You want to know what biaxial strain in the (001) plane brings the mean nearest-neighbour distance of Al4As3P (Amm2) to 2.4221 Å, give or take 0.0009 Å. I find out with PET-OMat-S+D3(BJ) in UPET. I can run the calculations at 0, +0.75, +1.5 and +2.25 % and at no other settings.

I start at +2.25 % and get 2.4275 Å. So far the value comes out too high. I choose +1.5 % next because stretching a crystal usually moves its atoms apart, and it gives 2.4218 Å. This meets the target 2.4221 Å within the tolerance, so no further runs are needed. By interpolation between the runs, the value would be exactly 2.4221 Å at about +1.539 %.